Goal: a film height of 3.362 Å ± 0.006 Å for MoTeSe (single layer), by varying the biaxial strain in its plane. Calculations: PBEsol, Quantum ESPRESSO. The search is restricted to the settings 0, +1.2, +2.4 and +4.8 %.

A first run at +1.2 % yields 3.446 Å. Too high, and one run shows no direction, so a second run follows at +2.4 %: 3.416 Å.

Drawing a straight line through the last two results gives roughly +4.6 %. The closest setting, +4.8 %, yields 3.360 Å. The target of 3.362 Å is met within the tolerance, and the search stops here.